The question was at which strain along [100] under uniaxial stress the transverse strain of MgAg2HgAs2S6 (P1) comes to -0.473 %, within 0.050 %. I answered it by calculations with PET-MAD-S 1.6 in UPET 0.3.1. The calculations can only be carried out at -1.5, -0.75, +0.75 and +1.5 %, so the answer is limited to these settings.

I began at -0.75 %, which gave 0.268 %.

It is known that a crystal that is stretched in one direction usually shrinks across it. As the value was too high, the next run used +1.5 %, and the result was -0.449 %. As this is within the tolerance, no further runs were needed. The search took two runs in total.